Which of 11 crystals that contain lead has a density of 6.6 g/cm³, within 0.2 g/cm³? Density is calculated one candidate at a time with SevenNet-l3i5 in SevenNet 0.13.0. The candidates, with mean atomic mass as already known:

| candidate | mean atomic mass (u) |
|---|---|
| AuPb4 (Ccce) | 205.2 |
| ZrSnPb2O6 (Pmm2) | 72.0 |
| SiGe2PbO8 (P2) | 42.4 |
| ZrPbBi2O6 (I-42m) | 81.2 |
| Mg4SnPbO8 (F-43m) | 39.4 |
| BaSn2PbS6 (P4/mmm) | 77.4 |
| Nb3SnPb2O9 (P4/mmm) | 63.7 |
| Pt4PbBi2Sb (Pmm2) | 190.9 |
| Fe2SnPb3 (Fmm2) | 142.0 |
| BaZrPb2O7 (Imma) | 68.6 |
| AgAuPb8 (C222) | 196.2 |

For crystals that contain lead, earlier results link a higher mean atomic mass mostly to a higher density, which guides the next choice.

Start with Fe2SnPb3. Its density is 10.9 g/cm³. This is too high, so a crystal with a lower mean atomic mass is taken next: Mg4SnPbO8, whose mean atomic mass is 39.4 u. It gives 5.4 g/cm³. The last two results, joined by a straight line, reach the target at a mean atomic mass of approximately 61.8 u. The next candidate is therefore Nb3SnPb2O9 (63.7 u), giving 7.6 g/cm³. By a straight line through the last two points, the target lies near 52.7 u in mean atomic mass. SiGe2PbO8 (42.4 u) is nearest and gives 6.9 g/cm³. The search ended without a match after four runs. From the results so far and the search rule, the wanted crystal should have a mean atomic mass between 39.4 u and 42.4 u, but no untried candidate falls in that range. The closest result was that of SiGe2PbO8, at 6.9 g/cm³.